**How the density of TaNbAsP (Imm2) depends on pressure: status of the search**

This part concerns TaNbAsP (Imm2). Using PBE calculations in VASP 6.6.1, I search for the pressure at which its density is 9.46 g/cm³, give or take 0.03 g/cm³. For this question I am limited to the settings 0, 2.5, 5, 7.5 and 10 GPa, and I cannot place runs between them.

My first calculation was at 0 GPa. The result is 9.38 g/cm³.

The value so far was too low. Since pressure raises the density, I moved to 5 GPa, on the side this points to, and obtained 9.63 g/cm³.

On a linear estimate through the last two runs, the target lies at about 1.6 GPa. I used 2.5 GPa, the nearest available, and obtained 9.51 g/cm³.

The search stops here without success. Between the neighbouring settings 0 GPa and 2.5 GPa, the result passes the target of 9.46 g/cm³, but neither of them comes within the tolerance. Of the two, 2.5 GPa is closer, giving 9.51 g/cm³. Linear interpolation between their results puts the target at about 1.5 GPa.